Among 9 films that contain hydrogen, we want one whose electron affinity is 4.01 eV, within 0.08 eV. The electron affinity comes from PBE calculations in SIESTA 5.4.2, one crystal at a time. Before these calculations, the structures were relaxed with a different method, PBEsol. We already know the band gap of every candidate from earlier calculations:

```
candidate      crystal structure                             film  band gap (eV)
K2PtH4(100)               I4/mmm                            5.7 Å          3.114
Si3H(111)                      –  9 Å, H-capped, H at the surface          1.129
AlH3(11-20)                 R-3c                           11.0 Å          2.015
AlHO2(001)                  Pa-3                            7.1 Å          4.133
MgZnHF3(110)                Cmcm                            9.0 Å          5.563
CsKMnH6(110)               F-43m                            9.0 Å          1.889
LaAlH6(11-20)               R-3m                           16.1 Å          2.193
CuH(10-10)              wurtzite                            4.9 Å          0.208
La4H3N3(100)                P2/m                           18.0 Å          1.332
```

We use a trend from earlier results. In films that contain hydrogen, a larger band gap usually comes with a smaller electron affinity.

For K2PtH4(100), the first candidate, the electron affinity is 1.43 eV. This is too low. So we pick a crystal with a smaller band gap: CuH(10-10), with 0.208 eV. It gives 4.03 eV. So this crystal is the one we wanted. We stop.